The task in this exercise is to find the strain along [010] under uniaxial stress that brings the band gap of AlGaIn2S5O (Cm) to 0.85 eV, to within 0.01 eV, using r2SCAN as implemented in VASP. Calculations are available only at the following settings: -3.6, -2.4, -1.2 and 0 %.

At 0 %, the first result is 1.04 eV. Our first choice was an extreme setting, and it produced a value that is too high. Only one side of the range is left to search. Running −2.4 % gives 0.96 eV.

Still short of the target, so we continue to −3.6 %, which gives 0.85 eV. Here the result meets the target within the tolerance, and the search is complete after three runs.